Which of 16 crystals that contain scandium has a volume per atom of 18.62 Å³, within 0.50 Å³? We calculate the volume per atom for one candidate at a time, using PBE in VASP.

The mean atomic mass of every candidate is known beforehand and is shown below.

```
candidate            mean atomic mass (u)
Y6ScInN8 (C2/m)                     50.33
Sc2GeSe3S (Imm2)                    61.64
ScVSiGe (P2_1)                      49.15
Sc5Ga2N7 (C2/m)                     33.02
ScTi4TaGa8 (C2/m)                   69.65
Sr4ScNbSe8 (C2/m)                   80.01
Sc3Ga3WO12 (R3)                     37.89
Y2ScAl3N6 (C2/m)                    32.31
ScTa2InO8 (P2)                      54.14
LaScAl2O6 (Imm2)                    33.38
Sc3Co2RhSn3 (P-62m)                 79.09
Lu2ScCd9 (P-3m1)                   117.22
ScHfN2 (P4/nmm)                     62.87
Sc2GaN3 (I4/mmm)                    33.61
Sc2Co17B3 (R-3m)                    51.10
Sc7InN8 (R-3m)                      33.85
```

In earlier results for crystals that contain scandium, crystals with a higher mean atomic mass mostly show a larger volume per atom. The choice of candidate follows this trend.

We begin with Sc7InN8. Its volume per atom comes out as 11.72 Å³.

The result falls short of the target. So we look for a higher mean atomic mass and take ScHfN2, with 62.87 u. Its result is 11.56 Å³.

With ScHfN2 we moved away from the target, not toward it. The mean atomic mass is a guide, not a rule, so the search continues. We are below the target, so the next crystal should have a higher mean atomic mass. Sc3Co2RhSn3 fits, with 79.09 u, and gives 18.27 Å³.

This crystal meets the target of 18.62 Å³. The search took three runs.